The search concerns Cd7HgS8 (Cm) and asks which biaxial strain in the (010) plane brings its density to 5.060 g/cm³, within 0.005 g/cm³. The answer is obtained from CHGNet 0.3.0+D3(BJ) calculations in the chgnet package. Calculations are available only at -2, -1, 0, +1 and +2 %.

The search begins at +2 %, where the result is 5.042 g/cm³. Stretching a crystal usually lowers its density, as is known. As the value so far is too low, the search continues with 0 %, which produces 5.082 g/cm³. A straight line through the last two runs reaches the target at about +1.1 %. The nearest available setting lies at +1 %, where the result is 5.062 g/cm³. The result meets the target of 5.060 g/cm³ within the tolerance, so the search stops after three runs.